Task: find the strain along [0001] under uniaxial stress that brings the band gap of K2PdC2 (P-3m1) to 1.369 eV (tolerance 0.010 eV). Method: PBE, program: Quantum ESPRESSO 7.5. Only the following settings are available for calculation: -1.2, 0, +1.2 and +2.4 %.

A first calculation at 0 % returns 1.410 eV.

Too high, direction unknown. Second run at +1.2 %: 1.477 eV.

Fitting a straight line to the last two runs gives roughly -0.7 %. The closest setting is -1.2 %, where the value is 1.345 eV.

Result: no setting is within the tolerance. The target 1.369 eV is bracketed by the neighbours -1.2 % and 0 %, but both miss it. Closest: -1.2 %, with 1.345 eV. Linear estimate for the target: about -0.8 %.